Which of 13 films with (11-20) faces has a band gap of 2.65 eV, within 0.10 eV? We calculate the band gap for one candidate at a time, with r2SCAN+D3(BJ)-ATM in the unnamed plane-wave code.

Earlier calculations give the mean nearest-neighbour distance of each candidate. The table lists them.

```
candidate	crystal structure	film	mean nearest-neighbour distance (Å)
Ga2SbAs(11-20)	P3m1	8.4 Å	2.4743
GaInF6(11-20)	R-3	12.9 Å	1.8880
ScInN2(11-20)	P3m1	7.1 Å	2.0587
RbBrO3(11-20)	R3m	6.1 Å	1.9027
KBrO3(11-20)	R3m	14.8 Å	1.8883
Sc6TeO12(11-20)	R-3	9.2 Å	1.9616
AlGaInP3(11-20)	P3m1	9.9 Å	2.3670
InP(11-20)	wurtzite	8.4 Å	2.5141
MgSnO3(11-20)	R-3	8.0 Å	1.9979
Y2O3(11-20)	P-3m1	5.5 Å	2.1803
AlInSbAs(11-20)	P3m1	19.7 Å	2.5421
ZnAlPS(11-20)	R3m	9.6 Å	2.2888
RbSbF6(11-20)	R-3	3.9 Å	2.0000
```

Earlier data on films with (11-20) faces show a trend. Those with a larger mean nearest-neighbour distance mostly have a smaller band gap. We let this trend guide the search.

The first candidate is RbBrO3(11-20). Its band gap comes out as 4.94 eV. We need a lower value, so we move to a larger mean nearest-neighbour distance. Y2O3(11-20) has 2.1803 Å and gives 2.64 eV. This is within the tolerance of the target, and the search stops after two runs.